Which of these 11 crystals of space group P-4m2 reaches a band gap of 1.0 eV within 0.1 eV? Running them in turn with AM05 in SIESTA 5.4.2.

Below is the volume per atom for every candidate, taken from earlier calculations.

| candidate | volume per atom (Å³) |
|---|---|
| YGaP2 | 25.37 |
| Zr3HfO8 | 11.09 |
| NaAgHgTe2 | 29.40 |
| KMgScN2 | 19.08 |
| GaInP2 | 23.07 |
| Rb3K3Au2O2 | 31.27 |
| YTaO4 | 11.30 |
| ScTaO4 | 10.44 |
| Ga2SbP | 24.66 |
| Ge3Sn | 26.39 |
| LaTaO4 | 12.37 |

Earlier results on crystals of space group P-4m2: as the volume per atom rises, the band gap mostly falls. A larger volume per atom usually means a smaller band gap. This guides which candidate to try.

First candidate: LaTaO4. Band gap: 1.9 eV.

The value is too high. With a larger volume per atom of 19.08 Å³, KMgScN2 is next and gives 1.6 eV.

Over target, so larger volume per atom next. Candidate GaInP2, volume per atom 23.07 Å³. Result: 1.0 eV.

That matches the target of 1.0 eV. This is the crystal we looked for.